## Pressure as a control on the Fermi velocity of Al (fcc)

For Al (fcc), we search for the pressure that yields a Fermi velocity of 15.54 ×10⁵ m/s within 0.01 ×10⁵ m/s, running r2SCAN calculations in GPAW 26.7.0. We restrict the runs to 0, 1.5, 3, 4.5 and 6 GPa, and no intermediate settings are computed.

A first run at 0 GPa returns 15.44 ×10⁵ m/s. With the first run at the edge of the range and its value too low, every remaining candidate lies on one side. The search turns to 3 GPa and obtains 15.49 ×10⁵ m/s. A straight line through the last two runs reaches the target at about 6.0 GPa. The nearest available setting is 6 GPa, and it gives 15.61 ×10⁵ m/s. Drawing a straight line through the two latest results puts the target near 4.2 GPa. At 4.5 GPa, the closest setting on offer, the result is 15.54 ×10⁵ m/s. The value now falls within the tolerance, which ends the search after four runs.

The runs discussed above appear in order in the following table.

```json
[
  {"pressure (GPa)": 0, "mean Fermi velocity (×10⁵ m/s)": 15.44},
  {"pressure (GPa)": 3, "mean Fermi velocity (×10⁵ m/s)": 15.49},
  {"pressure (GPa)": 6, "mean Fermi velocity (×10⁵ m/s)": 15.61},
  {"pressure (GPa)": 4.5, "mean Fermi velocity (×10⁵ m/s)": 15.54}
]
```